For 11 crystals of four elements, the question is which one has a band gap of 1.22 eV, give or take 0.10 eV. The band gap of each candidate is calculated in turn with PBE in Quantum ESPRESSO. All structures were first relaxed with PBEsol, and these relaxed structures were used here.

For each candidate, the table gives the mean atomic mass, which is known beforehand.

| candidate | mean atomic mass (u) |
|---|---|
| Cd5PbTeS5 (Cm) | 88.1 |
| Zr3Hf2TiN6 (Cm) | 63.5 |
| Y2TaNbO8 (P2) | 48.3 |
| BaTi2PbO6 (Pmm2) | 53.6 |
| HfNbW2O8 (P2/m) | 63.9 |
| TaNbAsP (Pmm2) | 94.9 |
| ScTaSbP (P-6m2) | 94.7 |
| Rb2ScTlCl6 (Fm-3m) | 63.3 |
| Hf2TiVO8 (Cm) | 48.6 |
| ZrMoCS (P3m1) | 57.8 |
| Nb2SnPb3O9 (P-3m1) | 71.3 |

Among crystals of four elements, a higher mean atomic mass has mostly gone with a smaller band gap in earlier results, and the search uses this as a guide.

Starting with TaNbAsP, the calculation gives 0.00 eV. The result falls short of the target. Moving to a lower mean atomic mass, the next candidate is Cd5PbTeS5 (88.1 u), which gives 1.26 eV. With this result, the search has found its crystal.